### Looking through crystals of space group Pm-3 for a wanted density

Search over 9 crystals of space group Pm-3 for a density of 8.9 g/cm³, to within 0.4 g/cm³. Calculations: PBEsol in Quantum ESPRESSO, one crystal at a time.

Candidates with their known mean atomic mass:

```
candidate  mean atomic mass (u)
V6FePd                     58.5
Nb6IrSn                   108.5
TiW7                      166.8
NbW7                      172.5
CuPtW6                    170.2
CoPtW6                    169.6
Ta6AuPd                   173.6
PtIrMo6                   120.4
V6FeAu                     69.8
```

Past results for crystals of space group Pm-3: where the mean atomic mass is higher, the density is mostly higher too. Choosing candidates on that basis. First candidate: CuPtW6, density 18.7 g/cm³. Since the last result is too high, tried V6FeAu (a lower mean atomic mass, 69.8 u) and got 8.9 g/cm³. Target reached: V6FeAu gives 8.9 g/cm³. Done in two runs.